Selecting from crystals that contain titanium by density

The question is which of 14 crystals that contain titanium has a density of 9.71 g/cm³, within 0.20 g/cm³. The density is calculated with PBEsol in VASP, one candidate at a time.

For all candidates, the mean atomic mass is known in advance:

| candidate | structure | mean atomic mass (u) |
|---|---|---|
| Hf3TiO8 | Pmmm | 59.28 |
| TiRu2 | I4/mcm | 83.34 |
| HfTiNbVSi8 | Amm2 | 49.57 |
| TiO | WC type | 31.93 |
| Ti2Fe4PbC | R-3m | 67.29 |
| Ti3GeO8 | Cmmm | 28.69 |
| Sr2TiRuO6 | I4/m | 42.02 |
| Zr2HfTiO8 | P-1 | 44.73 |
| TiTaSi2Ge2 | C2 | 71.71 |
| TiCo2Ag | Pmm2 | 68.40 |
| Ti7Ir | Pm-3 | 65.91 |
| Ti2NbVO8 | Cm | 30.63 |
| TiSiPb2O6 | Fm-3m | 58.63 |
| TiSnC2 | R-3m | 47.65 |

Since earlier results for crystals that contain titanium mostly pair a higher mean atomic mass with a higher density, the search is steered accordingly.

1. Starting with Ti2Fe4PbC, the result is 8.96 g/cm³.
2. Since the result is too low, TiTaSi2Ge2 is taken next, with its higher mean atomic mass of 71.71 u. It gives 8.02 g/cm³.
3. The rule of thumb fails for TiTaSi2Ge2, whose result moved away from the target, so more than the mean atomic mass is at work. The search goes on. Since the result is too low, TiRu2 is taken next, with its higher mean atomic mass of 83.34 u. It gives 9.56 g/cm³.

This crystal is therefore the one sought, found after three runs.